## Finding the biaxial strain in the (001) plane at which AlHO2 (Pmn2_1) reaches a target minimum direct gap

At which biaxial strain in the (001) plane does the minimum direct gap of AlHO2 (Pmn2_1) come to 6.20 eV, within 0.05 eV? This is determined with PBEsol in GPAW 26.7.0. Runs exist for -1.5, 0, +1.5 and +3 % and for no other setting.

The calculation at +3 % comes first and gives 5.22 eV. With the first run at an end of the range and its value too low, the remaining candidates all lie on one side. 0 % comes next and yields 5.91 eV. A straight line through the last two runs reaches the target at about -1.3 %. The nearest available setting, -1.5 %, gives 6.19 eV. This meets the target within tolerance, which ends the search.